### Choosing one of the crystals that contain nitrogen by its band gap

The question here was which of the 12 crystals that contain nitrogen reaches a band gap of 1.72 eV to within 0.20 eV. I used G0W0@PBE in VASP 6.6.1 and calculated the candidates one after the other. The atomic positions and cell shapes come from a relaxation that I had done before with r2SCAN. I started from the known mean atomic mass of the candidates, listed below.

```
candidate,structure,mean atomic mass (u)
Y2ScInN4,P4mm,49.2
GaBN2,R3m,27.1
AlGa2N3,R3,34.7
YSc4InN6,C2/m,39.0
GaBN2,P3m1,27.1
Li3N,P6/mmm,8.7
Sr2H3NO6,P-62m,24.0
YGa2BN4,P3m1,36.9
AgCNO,R3m,37.5
Ga3AsN4,P3m1,42.5
YAl5N6,P-3m1,25.7
TaNb3N4,C2,64.5
```

I chose the next candidate based on earlier results for crystals that contain nitrogen, where a higher mean atomic mass usually comes with a smaller band gap.

I started with Y2ScInN4, which gave 0.96 eV.

Because the result was too low, I looked for a lower mean atomic mass and chose YSc4InN6 at 39.0 u. I got 1.73 eV.

This crystal matches the target of 1.72 eV within the tolerance, which ended my search.